At which pressure does the lattice parameter b of AlCd3Ni3As (Pmm2) reach 8.296 Å, within 0.009 Å? I answer this with PBEsol calculations in VASP 6.6.1. Only the settings 0, 2.5, 5 and 7.5 GPa can be calculated here.

I start at 2.5 GPa, which gives 8.226 Å.

The value so far is too low. Since pressure usually shortens the lattice parameters, I moved to 0 GPa, which gave 8.296 Å. That is close enough to the target of 8.296 Å, and the search ends here.